## Locating a target electron affinity within single layers

Target: electron affinity of 4.777 eV, tolerance 0.070 eV. Candidates: 13 single layers. Method: r2SCAN+rVV10. Program: VASP 6.6.1. Calculations are made one candidate at a time. The crystal structures were relaxed beforehand with r2SCAN+D3(BJ). The band gap of each candidate, known from earlier calculations, is listed below.

```
candidate    band gap (eV)
ZrHf3Se8              0.90
Ga2In4TeSe5           1.50
Al2GaTe3              1.99
AlHO2                 5.00
Bi2Sb2Te5Se           0.91
Hf2Sn2Se5S3           1.21
Bi2Te2S               1.20
HgPbTe2               0.73
HfSe2                 0.98
AgBiCl2O              1.35
ThTe3                 1.06
Bi2Se3                1.21
W2SeS3                1.90
```

The choice is guided by earlier results for single layers: in these, the electron affinity is mostly smaller where the band gap is larger.

Starting with Bi2Sb2Te5Se, the calculation yields an electron affinity of 4.444 eV. The value is too low. HgPbTe2, with its smaller band gap of 0.73 eV, is calculated next and yields 4.713 eV. This crystal is the one sought, and the search ends.